We searched for the strain along [0001] under uniaxial stress that brings the density of AuSn (NiAs type) to 11.57 g/cm³ within 0.01 g/cm³, using AM05 in SIESTA 5.4.2. We can run at -1.5, -0.75, 0, +0.75 and +1.5 % and at no other setting.

A first calculation at 0 % yields 11.50 g/cm³. Because stretching a crystal usually lowers its density, a result that is too low points to -0.75 %. That run gives 11.54 g/cm³. From a straight line through the last two runs, the estimate is -1.31 %. The run at -1.5 %, nearest to it, gives 11.57 g/cm³. The target, 11.57 g/cm³, is met within tolerance, and the search ends.